At which pressure does the lattice parameter c of CS2 (rutile) come to 6.252 Å, within 0.030 Å? This question is addressed by HSE06+D3 calculations performed with VASP. The settings considered here are limited to 0, 0.5, 1 and 2 GPa.

An initial run at 0.5 GPa yields 6.086 Å. The present value is too low. Because pressure usually shortens the lattice parameters, the appropriate next setting is 0 GPa, and this yields 6.266 Å. This value meets the target within the tolerance, and no further calculations are required. Interpolation between runs places the exact target of 6.252 Å at approximately 0.039 GPa.